The pressure is sought at which GaN (zinc blende) has a density of 5.85 g/cm³ within 0.02 g/cm³. Each run is a PBE calculation in the unnamed code. The choice of setting is restricted to -2, -1, 0, 0.9, 2.1, 4.5, 9, 15, 22.5 and 30 GPa.

The first run, at 0 GPa, gives 5.91 g/cm³. The value so far is too high. Since pressure raises the density, the next setting is -2 GPa, which gives 5.84 g/cm³. This meets the target within the tolerance, and no further runs are needed. Between the runs, interpolation gives 5.85 g/cm³ at about -1.714 GPa.